Target minimum direct gap of WO3 (Cmcm): determination of the strain along [100] under uniaxial stress

Calculations with PBEsol in Quantum ESPRESSO determine the strain along [100] under uniaxial stress at which the minimum direct gap of WO3 (Cmcm) comes to 1.533 eV, within 0.006 eV. The structures used here are those relaxed with PBE. The choice of setting is restricted to -3, -2, -1 and 0 %.

A first run at 0 % yields 1.580 eV. Since the first run, at an extreme setting, came out too high, only the settings on one side remain. Setting −2 % follows and gives 1.498 eV. By a straight line through the last two results, the target lies at about −1.1 %. Run at the nearest setting, −1 %: 1.534 eV. The result is within the tolerance, so the search stops here, after three runs.